I look for the biaxial strain in the (110) plane at which the strain normal to the plane of BaTiO3 (P4mm) comes to 0.659 %, within 0.100 %, using PET-OMAD-S in UPET 0.3.1. I could only run the calculations at -2.4, -1.2, +1.2 and +2.4 %.

I start at -2.4 %, which gives 1.298 %. The last result was too high. Since a crystal that is stretched in a plane usually gets thinner across it, the target lies toward -1.2 %, and that run gave 0.636 %. This is within the tolerance, so I stopped after two runs. By interpolation between the runs, the value would be exactly 0.659 % at about -1.24 %.